## Matching a target substitution energy within germanium-doped crystals

Calculations with PET-OMat-S+D3(BJ) in UPET are used, one candidate at a time, to find which of 11 germanium-doped crystals reaches a substitution energy of 0.489 eV, allowing 0.040 eV.

Earlier calculations give the change in volume per atom of each candidate, as listed in the table below.

| candidate | crystal structure | defect | change in volume (%) |
|---|---|---|---|
| In2O3 | R3m | Ge-doped, cell of 35 atoms | -2.1 |
| BiSbS2I2 | Pmc2_1 | Ge-doped, cell of 24 atoms | -1.6 |
| Al4Se3S | P3m1 | Ge-doped, cell of 32 atoms | -0.4 |
| Ga2SeS | P3m1 | Ge-doped, cell of 32 atoms | 0.3 |
| InBi3Se6 | Cm | Ge-doped, cell of 30 atoms | -2.0 |
| AlGa2SbAs2 | Cm | Ge-doped, cell of 36 atoms | -1.2 |
| ScZnInO4 | R3m | Ge-doped, cell of 28 atoms | -1.8 |
| Si3N4 | P6_3/m | Ge-doped, cell of 28 atoms | 1.5 |
| Ga6SbAs5 | R3 | Ge-doped, cell of 24 atoms | 0.8 |
| In3AgP2Te2 | P-4m2 | Ge-doped, cell of 32 atoms | -0.8 |
| In2S3 | R-3c | Ge-doped, cell of 30 atoms | -0.9 |

Earlier results for germanium-doped crystals point to a tendency for the substitution energy to be higher when the change in volume per atom is larger, and the search makes use of this.

1. The calculation for Ge-doped In2O3, the first candidate, yields a substitution energy of -0.633 eV.
2. That is too low, so a crystal with a larger change in volume per atom is chosen next: Ge-doped Al4Se3S, whose change in volume per atom is -0.4 %. It gives 1.172 eV.
3. Following a straight line through the last two results, the target should lie at a change in volume per atom of about -1.0 %. The nearest candidate still available is Ge-doped In2S3, with -0.9 %, and it gives 1.300 eV.
4. Contrary to the rule of thumb, Ge-doped In2S3 took the result further from the target, which shows that the change in volume per atom does not decide the matter alone. The search goes on. Since the result lies above the target, the next candidate should have a smaller change in volume per atom. The crystal Ge-doped ScZnInO4, with -1.8 %, gives 1.314 eV.
5. For Ge-doped ScZnInO4 the result departed from the target against expectation, showing that the change in volume per atom is only part of the picture. The search carries on from here. To bring the result down, a crystal with a smaller change in volume per atom is needed, and Ge-doped InBi3Se6, with a change in volume per atom of -2.0 %, gives 0.492 eV.

This meets the target of 0.489 eV within the tolerance, so this crystal is the match, after five runs.